Finding the number of layers that gives Ge2SeS (P2_1/m) a desired electron affinity

We ask at which number of layers the electron affinity of Ge2SeS (P2_1/m) reaches 3.873 eV, within 0.020 eV, and answer this with rev-vdW-DF2 calculations in Quantum ESPRESSO 7.5. Runs are available at 1, 2, 3 and 4 layers and at no other settings.

Our first calculation was done at 3 layers. It yields 3.824 eV. This is too low. We needed a second point to see which direction helps and chose 1 layer, which gives 3.536 eV. We had moved the wrong way, so the next run was placed at 4 layers, on the other side. The result is 3.876 eV. This is within the tolerance of the target value, so the search ends here after three runs.

The runs are gathered below, in the same order in which they were performed.

| layers | electron affinity (eV) |
|---|---|
| 3 | 3.824 |
| 1 | 3.536 |
| 4 | 3.876 |